The question is which thickness of a film with (110) faces gives ZnS (zinc blende) an electron affinity of 3.33 eV, within 0.02 eV. It is answered by calculations with r2SCAN, carried out in the unnamed code. Calculations are available only at the following settings: 3.9, 7.7, 11.6 and 15.4 Å.

A first calculation at 3.9 Å gives 3.01 eV.

With the first value too low at an end of the available range, all remaining settings lie on one side of it. Next comes 7.7 Å, at which the result is 3.33 eV.

This is within the tolerance, and the search ends after two runs.